Which of 15 crystals that contain aluminium has a Debye temperature of 646 K, within 20 K? We calculate the Debye temperature with MACE-MPA-0 in MACE, one candidate at a time.

The starting point is the volume per atom of each candidate, which earlier calculations supply as follows.

| candidate | volume per atom (Å³) |
|---|---|
| Al3GaSbAs3 (Pmm2) | 24.9 |
| Al4Ga3As3P4 (R3m) | 21.9 |
| ZnAlCo (half-Heusler) | 15.0 |
| Al2B4P5N (C222) | 13.0 |
| Al2In3P5 (Imm2) | 24.1 |
| AlGa3PN3 (P3m1) | 13.3 |
| Ti2Al3C4 (P6_3/mmc) | 10.9 |
| V3AlC2 (P6_3/mmc) | 10.9 |
| Hf2Al3Ir (R-3m) | 16.9 |
| Ti2MnAl2FeCu2 (P-4m2) | 13.2 |
| ZrTaAlC (P-6m2) | 15.7 |
| ScAlAu (half-Heusler) | 21.2 |
| AlGa5N6 (R3) | 11.5 |
| AlGa2In2Sb5 (Cm) | 32.2 |
| Al5GaN6 (P31m) | 10.8 |

The choice of the next candidate follows a trend seen in earlier results for crystals that contain aluminium: a larger volume per atom mostly comes with a lower Debye temperature.

1. A first calculation, for Al5GaN6, returns 810 K.
2. Too high a value calls for a larger volume per atom. With 15.7 Å³, ZrTaAlC fits, and its calculation yields 434 K.
3. The last two results, joined by a straight line, point to a volume per atom of about 12.9 Å³. Of the candidates left, Al2B4P5N (13.0 Å³) comes closest, and its calculation returns 650 K.

This is the crystal the search looks for, and the search ends after three runs.